**Finding the wanted mean nearest-neighbour distance among crystals that contain niobium**

I search 12 crystals that contain niobium for a mean nearest-neighbour distance of 2.81 Å, within 0.03 Å. Each candidate gets its own LDA calculation in GPAW. The table below lists the mean atomic mass of each candidate, which is already known.

| candidate | mean atomic mass (u) |
|---|---|
| NbAl6Co (C2/m) | 39 |
| NbN (zinc blende) | 53 |
| NbO2 (rutile) | 42 |
| KScNb2O6 (I-42m) | 37 |
| Nb2Cr2SiC3 (P3m1) | 44 |
| Nb3C2 (P-3m1) | 61 |
| Ta3Nb2 (C2/m) | 146 |
| ZrNbC (P2/m) | 65 |
| Nb3AsP2 (C2) | 69 |
| TaNbRuW (F-43m) | 140 |
| Ti3Nb3SiGe2 (P-62m) | 66 |
| TaNbP2 (Cm) | 84 |

Earlier results for crystals that contain niobium show that those with a higher mean atomic mass mostly have a larger mean nearest-neighbour distance, and I use that to guide the choice. For Nb2Cr2SiC3, the first candidate, the mean nearest-neighbour distance comes out at 2.13 Å. Since the result lies below the target, I pick TaNbRuW, whose mean atomic mass is higher at 140 u. It gives 2.72 Å. Too low, so I move to a higher mean atomic mass. Ta3Nb2 has 146 u and comes out at 2.79 Å. It falls within the tolerance, so this crystal is the one, found after three runs.